**Identifying, among crystals that contain silver, a crystal with the required maximum zone-centre phonon frequency without LO shift**

There are 15 crystals that contain silver to choose from, and the aim is a maximum zone-centre phonon frequency without LO shift of 217.18 cm⁻¹, within 8.00 cm⁻¹. Each candidate's maximum zone-centre phonon frequency without LO shift is computed separately at the SevenNet-0 level in SevenNet. The table below gives the mean atomic mass of each candidate, which is known in advance.

\begin{tabular}{lrr}
\hline
candidate & structure & mean atomic mass (u) \\
\hline
CoAg2 & CdI2 type & 91.6 \\
Ag2HgGeSe2S2 & Fmm2 & 88.9 \\
AlGaAg2O4 & Pc & 47.1 \\
InNiAg & P3m1 & 93.8 \\
Al5Cu4Ag3 & Cmm2 & 59.4 \\
NiCu2Ag & F-43m & 73.4 \\
MgAg & CsCl type & 66.1 \\
InCuAgIr & Pmmm & 119.6 \\
Ag2BiSb & P-6m2 & 136.6 \\
Ag2HgSiTe4 & I-42m & 119.4 \\
HfAg3 & Cu3Au type & 125.5 \\
Al4NiAgRu2 & R-3m & 59.6 \\
Ti2Cu3Ag & P3m1 & 65.7 \\
In2Ni3Ag & I4mm & 85.6 \\
CoAg3 & Cmmm & 95.6 \\
\hline
\end{tabular}

Which candidate to try is decided with reference to crystals that contain silver, for which earlier work shows that a higher mean atomic mass is mostly accompanied by a lower maximum zone-centre phonon frequency without LO shift. The first candidate is Al4NiAgRu2, whose maximum zone-centre phonon frequency without LO shift comes out at 284.11 cm⁻¹. To lower the result, a candidate with a higher mean atomic mass is needed, and NiCu2Ag (73.4 u) is calculated next, giving 213.40 cm⁻¹. This is the crystal that was looked for, and no further candidates need be examined.